# Reaching a target volume per atom for AlGaO3 (R3) by adjusting the biaxial strain in the (0001) plane

Our task concerns AlGaO3 (R3). We look for the biaxial strain in the (0001) plane at which its volume per atom is 10.29 Å³, within 0.03 Å³. The calculations use PET-OMat-S and run in UPET. Only the following settings can be chosen for a run: 0, +1, +2 and +3 %.

At 0 %, the first calculation yields 9.94 Å³.

The current value is too low. Here the physics helps, since stretching a crystal usually gives it more volume. The next setting is therefore +1 %. It gives 10.08 Å³.

The last step went the right way. It did not go far enough. So we continue to +2 %, which gives 10.23 Å³.

We are getting closer. To reach the target, we go further, to +3 %. This yields 10.38 Å³.

The search ends without a match. The target is 10.29 Å³. It lies between the results for +2 % and +3 %, which are neighbouring settings. Neither result is within the tolerance. +2 % comes closest, with 10.23 Å³. By linear interpolation, the target would be reached at about +2.4 %.

The next table repeats each run from the steps above. The rows follow the order of the runs.

```json
[
  {"strain (%)": 0, "volume per atom (Å³)": 9.94},
  {"strain (%)": 1, "volume per atom (Å³)": 10.08},
  {"strain (%)": 2, "volume per atom (Å³)": 10.23},
  {"strain (%)": 3, "volume per atom (Å³)": 10.38}
]
```